Out of 11 crystals of three elements, which one has a shear modulus of 127 GPa within 5 GPa? Candidates are calculated one at a time with PET-OMat-S in UPET to answer this.

The candidates and their mean nearest-neighbour distances, as obtained in earlier calculations, are as follows:

\begin{tabular}{lrr}
\hline
candidate & structure & mean nearest-neighbour distance (Å) \\
\hline
ScTl3C3 & P6\_3/mmc & 2.3615 \\
GaNi2As & Pmc2\_1 & 2.3585 \\
NbCrP8 & C2 & 2.2491 \\
Ti2AlAg & I4/mmm & 2.8345 \\
ZrGe5Pb4 & I-4 & 2.7413 \\
Hf4C3N & Pm-3m & 2.3087 \\
SiGePb & Imma & 2.5155 \\
MgNi4Ge & P-6m2 & 2.4028 \\
InAuSb2 & P3m1 & 2.7476 \\
Hf4CN2 & Cmme & 2.2429 \\
Al3GaRu2 & C2 & 2.5883 \\
\hline
\end{tabular}

In earlier results for crystals of three elements, those with a larger mean nearest-neighbour distance have mostly had a lower shear modulus, and this guides the choice here.

1. The search begins with ZrGe5Pb4, for which the shear modulus is 5 GPa.
2. That is too low, so the next candidate should have a mean nearest-neighbour distance that is smaller: NbCrP8, with 2.2491 Å. It gives 71 GPa.
3. The value falls short, so the next choice is Hf4CN2, whose mean nearest-neighbour distance of 2.2429 Å is smaller. Its result is 128 GPa.

Since this meets the target value 127 GPa, the search is finished.